This section describes a search for the biaxial strain in the (010) plane at which the calculated volume per atom of SrTiAl2O6 (Imm2) equals 10.13 Å³ within 0.02 Å³. All runs used MACE-MPA-0 as implemented in MACE. Runs are available at -3, -2, -1 and 0 % and at no other settings.

Starting at 0 %, we obtain 10.42 Å³. The value obtained so far is too high. Since stretching a crystal usually gives it more volume, the next run was made at -2 %, which gives 10.21 Å³. A linear estimate based on the last two points places the target near -2.8 %. We therefore ran at -3 %, the closest setting available, and obtained 10.12 Å³. As this falls within the tolerance, the search stops, having taken three runs in total.